Screening crystals that contain bismuth for a target band gap

Task: find which of 8 crystals that contain bismuth has a band gap of 0.8 eV, within 0.1 eV. Band gap is calculated one candidate at a time with mTASK in VASP. Crystal structures were relaxed beforehand with r2SCAN.

Each candidate's mean atomic mass is known in advance:

\begin{tabular}{lr}
\hline
candidate & mean atomic mass (u) \\
\hline
CaMg2BiN (P4/mmm) & 62 \\
SrBi2Se6 (P-31m) & 109 \\
SrBi2S6 (P-31m) & 78 \\
GaBi (zinc blende) & 139 \\
SrBi2O6 (P-31m) & 67 \\
HfRhBi (half-Heusler) & 163 \\
Ba2TaBiO6 (R-3) & 76 \\
Ga2BiSb (P-4m2) & 118 \\
\hline
\end{tabular}

The choice is guided by earlier results for crystals that contain bismuth: where the mean atomic mass is higher, the band gap is mostly smaller.

Starting with SrBi2Se6, the calculated band gap is 0.0 eV. To raise the value, SrBi2S6 (mean atomic mass 78 u, so lower) is tried: 0.7 eV. This is close enough to 0.8 eV. The crystal sought has been found after two runs.